Which of the 8 films with (010) faces has an electron affinity of 4.38 eV? A result within 0.02 eV is accepted, and the electron affinity is obtained for each candidate separately from optB88-vdW calculations in VASP. The crystal structures had been relaxed with PBEsol before these calculations were made. Earlier calculations provide the band gap for every candidate, as given in the following table.

```
candidate         crystal structure    film  band gap (eV)
Sc2InN3(010)                   Immm   9.1 Å           1.22
AlGa2As3(010)                  Imm2  18.1 Å           0.89
GeSnTeSe(010)                   R3m   8.4 Å           0.60
In3As2P(010)                   Imm2  19.2 Å           0.45
Al2In3SbAs4(010)                 Cm   8.5 Å           1.06
Sn2TeS(010)                      Cm   8.5 Å           0.71
Ge5Te2Se2S(010)                  Cm   8.0 Å           0.72
AlBN2(010)                       Cm   4.1 Å           1.30
```

Earlier results for films with (010) faces show a tendency for a larger band gap to go with a smaller electron affinity, and this tendency guides the search.

The search is begun with AlBN2(010), for which 3.83 eV is obtained.

This is too low, so a crystal with a smaller band gap is taken next: AlGa2As3(010), whose band gap is 0.89 eV. It gives 4.38 eV.

The search is concluded here, as this crystal gives the required value.